**A worked example: setting the band gap of InSe (P-6m2) through the biaxial strain in the (0001) plane**

This section shows how the biaxial strain in the (0001) plane needed for a band gap of 0.451 eV in InSe (P-6m2) can be found by calculation. We accept a deviation of 0.030 eV and use PBEsol+D3 in SIESTA. The geometry of each crystal was fixed in advance by a relaxation with PBE+D3(BJ). The available settings are limited to -2, -1, 0 and +2 %, and the answer must be sought among these.

Our starting point is 0 %, which gives 0.246 eV.

The result falls short of the target. With only one point, the right direction is unknown, so a second calculation follows at +2 %. It gives 0.000 eV.

The last two runs define a straight line, which crosses the target at approximately -1.7 %. At the nearest available setting, -2 %, we obtain 0.630 eV.

Assuming a straight line through the two most recent points, we expect the target at about -0.9 %. The run at -1 %, the nearest available setting, gives 0.439 eV.

The result meets the target of 0.451 eV within the tolerance, and no further runs are needed.

Each run mentioned in this section appears in the table below, in chronological order.

```
strain (%)	band gap (eV)
0	0.246
2	0.000
-2	0.630
-1	0.439
```